The search covers 12 crystals of space group I4/mmm that contain chlorine, and ends when a candidate with a volume per atom of 35.23 Å³, within 0.60 Å³, is found. Each PET-OMat-S calculation is done in UPET.

The table below gives the known mean atomic mass of every candidate.

\begin{tabular}{lr}
\hline
candidate & mean atomic mass (u) \\
\hline
K3Co2Cl7 & 40.28 \\
Li3ICl2 & 36.44 \\
Cs3RbCl4 & 78.25 \\
Sc2MnS4Cl2 & 38.22 \\
K4Na2MnCl8 & 36.06 \\
Mg4Cd2P2I5Cl & 75.28 \\
K2CdCl4 & 47.49 \\
K2AgCl3 & 48.74 \\
Mg4Cd2P2ICl5 & 49.15 \\
Ba2CuI2Cl4 & 81.53 \\
Li6VBr4Cl4 & 36.93 \\
Rb5H4Cl & 46.68 \\
\hline
\end{tabular}

The choice is guided by earlier results for crystals of space group I4/mmm that contain chlorine: in these, the volume per atom is mostly larger where the mean atomic mass is higher. First, Sc2MnS4Cl2 is calculated: 28.50 Å³. Since this lies below the target, the next candidate is K2AgCl3, with a higher mean atomic mass of 48.74 u. It gives 28.83 Å³. As the result is too low, the search moves to a higher mean atomic mass, choosing Mg4Cd2P2I5Cl (75.28 u). This gives 27.88 Å³. Mg4Cd2P2I5Cl goes against the expected trend, moving the result away from the target. Other factors besides the mean atomic mass must matter. As the result is too low, the search moves to a higher mean atomic mass, choosing Ba2CuI2Cl4 (81.53 u). This gives 35.14 Å³. With this result the crystal sought has been found, and the search ends.